Which of 13 crystals that contain platinum has an elastic constant C33 of 277.20 GPa, within 8.00 GPa? The elastic constant C33 is calculated for one candidate at a time with PET-OMat-S in UPET.

Earlier calculations give the formation energy of each candidate. They are listed below.

| candidate | structure | formation energy (eV/atom) |
|---|---|---|
| AlGaPt | R-3m | −0.7454 |
| AlPt4 | I4/m | −0.4707 |
| Cu6PtIr | P-6m2 | 0.0090 |
| Al3CoPtIr | P4mm | −0.8187 |
| BaPtS3 | P6_3/mmc | −0.9777 |
| Co2NiPt3 | P-3m1 | 0.0395 |
| Ni2PdPt | P4mm | −0.0235 |
| YPt4B | P6/mmm | −0.7932 |
| NiCu6Pt | P4/mmm | −0.0623 |
| Ni2PdPt | R-3m | −0.0044 |
| Zn2AlPt3 | P4/mmm | −0.7250 |
| MnCoPt2 | P3m1 | −0.0406 |
| TiAl2Pt | P4/mmm | −0.6944 |

For crystals that contain platinum, the formation energy and the elastic constant C33 mostly rise together. Earlier results show this. The choice of the next candidate follows it.

The first candidate is TiAl2Pt. Its elastic constant C33 comes out at 153.10 GPa. This is too low. A crystal with a higher formation energy is next: NiCu6Pt, with −0.0623 eV/atom. It gives 197.55 GPa. Too low. Cu6PtIr is chosen next for its higher formation energy of 0.0090 eV/atom. The result is 281.34 GPa. This crystal is the one sought. The search ends.